For Ga2O3 (corundum), the density should reach 6.59 g/cm³, within 0.04 g/cm³. The task is to find the pressure at which this happens. Each run is a PBE calculation in the unnamed code. Results can be computed for -2, -1, 0, 0.9, 2.1, 4.5, 9, 15, 22.5 and 30 GPa, but not for any other setting.

The search begins at -1 GPa. Here the result is 6.16 g/cm³. So far the result is too low. Since pressure raises the density, the next setting should be 9 GPa. The run with 9 GPa gives 6.45 g/cm³. Following a straight line through the last two points, the target lies near 13.83 GPa. The next run is therefore at 15 GPa. It gives 6.61 g/cm³. The result matches 6.59 g/cm³ within the tolerance. So the search stops after three runs.